The task is to find the share of As replaced by P that brings the lattice parameter a of Al4Ga2Sb3As3 (Pm) to 7.1380 Å, within 0.0070 Å, with PBEsol calculations in the unnamed code. Runs could be performed at 0, 33.3, 66.7 and 100 % and at no other settings.

The first run, at 100 %, gives 7.0857 Å. The first run, at the extreme end of the available settings, gives a value below the target, so only the settings on one side remain. The next is 33.3 %, which gives 7.1801 Å. A straight line through the last two runs reaches the target at about 63 %. The nearest available setting, 66.7 %, gives 7.1340 Å. With this value inside the tolerance, no further runs are needed.